Screening crystals that contain oxygen for a target formation energy

Which of 10 crystals that contain oxygen has a formation energy of -0.3903 eV/atom, within 0.0500 eV/atom? We calculated the formation energy with PBE+D3(BJ) in CP2K 2026.2, one candidate at a time. The following table gives the known mean atomic mass of each candidate.

| candidate | structure | mean atomic mass (u) |
|---|---|---|
| SnTeO4 | Cmmm | 51.7 |
| GeO2 | P6_422 | 34.9 |
| SiO2 | C2 | 20.0 |
| SnPbTeO2 | I4mm | 97.1 |
| SnO2 | P6_3mc | 50.2 |
| InCuO | C2/c | 64.8 |
| ZnCdSn2O4 | P4/nmm | 59.9 |
| Ag2GeO3 | Cmc2_1 | 56.1 |
| Bi2TeO2 | I4/mmm | 115.5 |
| Sr2SnPbO6 | C2/m | 59.7 |

Earlier results for crystals that contain oxygen show that those with a higher mean atomic mass mostly have a higher formation energy. This trend was used to guide the choice among the candidates.

The first candidate, Ag2GeO3, gives a formation energy of -0.7752 eV/atom. The value lies below the target. The next candidate, InCuO, has a higher mean atomic mass of 64.8 u and gives -0.3811 eV/atom. With the tolerance met, this crystal is identified as the one sought.